Selecting from crystals of four elements by effective hole mass

One candidate at a time, calculations with PBEsol in the unnamed plane-wave code determine the effective hole mass until one of 12 crystals of four elements gives 0.75 mₑ within 0.06 mₑ. The table below lists the band gap for each candidate, taken from earlier calculations.

\begin{tabular}{lrr}
\hline
candidate & structure & band gap (eV) \\
\hline
InCu2BSe4 & I-4 & 0.569 \\
HfSnPb2O6 & Pmm2 & 2.336 \\
KNaGa2Te4 & I422 & 0.332 \\
Sc2AlIn2N5 & C2/m & 1.512 \\
LuScNb2O8 & I-4m2 & 3.587 \\
Ba3In2Se3O3 & Imm2 & 0.477 \\
Li2TaNbO6 & R-3 & 2.855 \\
CaGe2Sn3O6 & Cm & 1.112 \\
Ca3NbVO8 & Cm & 3.544 \\
Sc2Ag2TeSe3 & Fmm2 & 1.248 \\
Al6SbAs4P & Cm & 1.356 \\
ZrSn2Pb3O9 & P4mm & 1.866 \\
\hline
\end{tabular}

In earlier results for crystals of four elements, the effective hole mass is mostly larger when the band gap is larger. The candidates are chosen with this in mind.

A calculation for ZrSn2Pb3O9, the first candidate, gives an effective hole mass of 0.97 mₑ. The value is too high, so Sc2AlIn2N5, with a smaller band gap of 1.512 eV, comes next and gives 0.71 mₑ. This matches the target of 0.75 mₑ, and the search ends after two runs.